Which of 9 films that contain magnesium has a work function of 3.67 eV, within 0.07 eV? To answer this, the work function is computed with PBEsol, using VASP, for one candidate at a time.

Values of the mean nearest-neighbour distance for the candidates are known from earlier calculations and are collected below.

| candidate | crystal structure | film | mean nearest-neighbour distance (Å) |
|---|---|---|---|
| MgMnGe(001) | P4/nmm | 12.9 Å | 2.556 |
| Mg3Al4In2Cu3(001) | – | 11 Å, In at the surface | 2.578 |
| Mg10Zn3Cd2O15(100) | – | 13 Å, Cd at the surface | 2.067 |
| Mg10CdPb(10-10) | P-62m | 4.8 Å | 3.084 |
| MgZn2CdO4(010) | Amm2 | 11.8 Å | 1.946 |
| MgSb2(010) | P2_1/m | 6.0 Å | 2.874 |
| MgNi4S6(0001) | R-3 | 10.7 Å | 2.236 |
| Mg3Si2Pb(111) | – | 15 Å, Pb at the surface | 2.757 |
| Mg6Sc5In9(111) | – | 13 Å, Mg at the surface | 3.057 |

The choice is guided by earlier results for films that contain magnesium, in which a larger mean nearest-neighbour distance was mostly accompanied by a smaller work function.

1. The search begins with MgSb2(010), and the calculation gives 4.06 eV.
2. The result lies above the target, so the search turns to Mg10CdPb(10-10), whose mean nearest-neighbour distance of 3.084 Å is larger. Its calculated value is 3.63 eV.

This is close enough to the target of 3.67 eV, and the search among the crystals ends here.